### Crystals of space group P-4m2 that contain nitrogen with a desired volume per atom

Which of 11 crystals of space group P-4m2 that contain nitrogen has a volume per atom of 7.857 Å³, within 0.400 Å³? We calculate the volume per atom one candidate at a time with LDA in GPAW 26.7.0. Already known for all candidates is the mean atomic mass, shown below.

```
candidate  mean atomic mass (u)
RbInCuN2                  58.37
Ga2SbN                    68.80
GaIn3N4                   58.78
ScInN2                    46.95
In2PN                     68.66
Ga2PN                     46.11
In2AsN                    79.64
AlBN2                     16.45
GaInN2                    53.14
In2SbN                    91.35
Cu2NF                     40.02
```

Earlier results show that crystals of space group P-4m2 that contain nitrogen with a higher mean atomic mass mostly have a larger volume per atom. The selection follows this trend. GaInN2 is tried first, with a volume per atom of 13.127 Å³. Since the value lies above the target, we turn to Cu2NF, whose mean atomic mass is lower at 40.02 u. It gives 10.955 Å³. A straight line through the last two results puts the target at a mean atomic mass of about 21.31 u. Of the remaining candidates, AlBN2 (16.45 u) comes nearest and gives 7.898 Å³. This is the crystal sought, found after three runs.